This search determines the biaxial strain in the (001) plane that brings the elastic constant C11 of B2PN (P-4m2) to 570.1 GPa, within 2.0 GPa. Calculations use PBEsol and are performed in Quantum ESPRESSO 7.5. Runs are available only at the following settings: -1.5, -1, -0.5 and 0 %.

First run: setting 0 %, result 523.3 GPa. First run: boundary setting, value too low. Consequently only one direction is open. The next run, with -1 %, returns 553.5 GPa. Assuming a linear dependence between the last two runs gives -1.55 %. The closest setting available, -1.5 %, yields 568.8 GPa. This value lies within the tolerance around the target of 570.1 GPa, so the search stops here.